We calculate the minimum direct gap of Sc2Se3 (Pnma) with PBE0+SOC in the unnamed code at several values of the biaxial strain in the (001) plane, and stop when it reaches 1.513 eV within 0.005 eV. We restrict the search to 0, +1.5, +3 and +4.5 %, since the setup allows runs at these settings only.

We begin with a run at +4.5 %, which gives 1.597 eV.

At the outermost setting the first run gives a value that is too high. The remaining candidates all lie on one side, and the next run, with +1.5 %, gives 1.513 eV. This is within the tolerance, so the search ends.